The task is to find, among 10 crystals of two elements, one with a bulk modulus of 109 GPa to within 10 GPa. I run PBE+D3(BJ) in the unnamed code for one candidate after another. I list below the known volume per atom of the candidates, as obtained in earlier calculations.

| candidate | structure | volume per atom (Å³) |
|---|---|---|
| Al2Cu | I4/mcm | 14.3 |
| TaC | rock salt | 11.0 |
| SiO2 | P4_12_12 | 13.9 |
| ZrN | rock salt | 11.8 |
| AlCl3 | C2/m | 22.5 |
| Na2S | antifluorite | 22.2 |
| CoSi2 | fluorite | 12.4 |
| TiAl3 | I4/mmm | 15.3 |
| NiSi2 | fluorite | 13.0 |
| HfO2 | fluorite | 10.9 |

For crystals of two elements, earlier results link a larger volume per atom to a lower value of bulk modulus in most cases. I pick candidates with this in mind. The search begins with TaC. Its bulk modulus is 339 GPa. Above the target. A crystal with a larger volume per atom comes next, Na2S with 22.2 Å³, giving 32 GPa. Too low, so I move to a smaller volume per atom and pick TiAl3 (15.3 Å³). The result is 115 GPa. With this crystal the search is complete after three runs.